**Finding the strain along [0001] under uniaxial stress that gives MoSe2 (R3m) a chosen band gap**

The question here is which strain along [0001] under uniaxial stress sets the band gap of MoSe2 (R3m) to 1.01 eV, within 0.01 eV, and we answer it with r2SCAN+D3(BJ) calculations in VASP. The available settings are -2, -1, 0, +1 and +2 %, and no others.

We start at 0 % and obtain 0.98 eV.

This lies below the target, and a single run does not show which way to go, so we make a second run at -1 %, which gives 0.93 eV.

From a linear estimate through the last two runs, the target lies at about +0.6 %. The closest setting we can use is +1 %, which gives 1.03 eV.

The search ends without a match. Between 0 % and +1 % the results pass 1.01 eV, but neither is close enough. The best of them is +1 %, which gives 1.03 eV. Interpolating linearly between the two results gives roughly +0.6 % for the target.